The question is which of 10 crystals of space group Pm that contain germanium has a density of 6.959 g/cm³. A tolerance of 0.300 g/cm³ is allowed. Each candidate is calculated one at a time with LDA in SIESTA. The table below lists the known mean atomic mass of each candidate.

```
candidate,mean atomic mass (u)
Pd2Pt2SiGe3,106.1
ZrSi2GeSn2N8,40.7
CoPd3Si3Ge,66.9
Ti3VSi3Ge,43.9
Si7Ge3PbC5,42.6
CuGeSeS,61.8
CoPt3Si3Ge,100.1
Pd2Pt2Si3Ge,95.0
NiPdPt2Ge4,105.7
Pt2Ir2SiGe3,127.6
```

We limit the rule to crystals of space group Pm that contain germanium. For these, earlier results show that a higher mean atomic mass mostly means a higher density. The next candidate is chosen accordingly.

The search begins with Ti3VSi3Ge. It gives 5.172 g/cm³.

This is too low. So a crystal with a higher mean atomic mass comes next. That is CuGeSeS, with a mean atomic mass of 61.8 u. It gives 5.583 g/cm³.

The linear estimate from the last two results is a mean atomic mass of about 121.7 u. The closest remaining candidate is Pt2Ir2SiGe3, with 127.6 u. Its result is 13.882 g/cm³.

A straight line through the last two results puts the target at a mean atomic mass of about 72.7 u. Among those left, CoPd3Si3Ge comes nearest, at 66.9 u. It gives 8.039 g/cm³.

The search is complete, with no crystal found. The bounds on the mean atomic mass are 61.8 u and 66.9 u. They come from the results so far together with the guiding rule. Every untried candidate lies outside them. The closest result belongs to CoPd3Si3Ge, at 8.039 g/cm³.